At which share of Se replaced by Te does the Debye temperature of BaSe (rock salt) reach 191.1 K, within 2.0 K? Calculations with PBEsol in VASP 6.6.1 answer this. The data set covers 0, 25, 50, 75 and 100 % and no other settings.

First run: at 75 %, 183.4 K. This is below the target, and the direction is not yet known. The next run is at 50 % and gives 192.5 K. This is within the tolerance. The search ends here. An interpolation between the runs gives exactly 191.1 K at about 53.8 %.